At what share of Ta replaced by V does the lattice parameter c of Ta2NbN3 (P-62m) reach 5.845 Å, to within 0.010 Å? We answer this with calculations using PET-OMat-S in UPET. Calculations can only be run at the following settings: 0, 25, 50, 75 and 100 %.

At 25 %, the first calculation gives 5.821 Å.
The result is below the target. To find which way to go, we make a second run at 0 %, which gives 5.883 Å.
Neither 0 % nor 25 % gives a result within the tolerance, even though the target of 5.845 Å lies between them and they are adjacent settings. The closest result is that of 25 %, namely 5.821 Å, and a linear estimate places the target at about 15 %.